### Picking out a crystal with the right band gap from crystals of space group Imm2

Among 11 crystals of space group Imm2, we look for one whose band gap comes to 2.40 eV, allowing 0.07 eV either way. We calculate the band gap with r2SCAN in GPAW, one crystal at a time. The crystal structures used here were relaxed beforehand with a different method, PBEsol.

For each candidate, the mean atomic mass is already available. The table below lists it.

| candidate | mean atomic mass (u) |
|---|---|
| Ca2MgZnPd | 55 |
| AlGaInP3 | 51 |
| Zn3TeSeS | 72 |
| TaNbAsP | 95 |
| Ga2InAsP2 | 65 |
| Al2InAs3 | 66 |
| Al2InP3 | 44 |
| Al2InSb3 | 89 |
| Ge9Sn | 77 |
| BaSrTi2O6 | 42 |
| Ca2MgHgPd | 82 |

Earlier results for crystals of space group Imm2 show that those with a higher mean atomic mass mostly have a smaller band gap. We can use this to guide our choice among the candidates.

Our first choice is Ca2MgHgPd, and the calculation gives 0.00 eV. Too low, so next comes BaSrTi2O6 with a lower mean atomic mass of 42 u, giving 2.44 eV. This matches the target of 2.40 eV, so this crystal is the one we were looking for. The search took two runs.